Exercise: at which share of Si replaced by Ge does the shear modulus of Si (diamond) reach 65.4 GPa, within 0.8 GPa? We answer this with calculations using r2SCAN in GPAW. The runs can be done at 0, 12.5, 50, 87.5 and 100 %. No other settings are possible.

Start with 87.5 %. The calculation returns 56.7 GPa. This is too low. One run does not show which way to go. So a second run is made at 100 %. It gives 54.6 GPa. Fit a straight line to the last two points. The target falls at about 36 %. So the next run is at 50 %. It gives 62.9 GPa. This is closer, but the target is not yet reached. We go further, to 0 %. There we get 68.2 GPa. By a linear estimate, the target is reached at about 26 %. We take 12.5 %, the nearest setting. The run gives 66.8 GPa. The search ends without a match. The results for 12.5 % and 50 % lie on either side of 65.4 GPa. Both miss the tolerance. We report 12.5 %, which comes closest with 66.8 GPa. Drawing a straight line between the two results gives about 26 % for the target.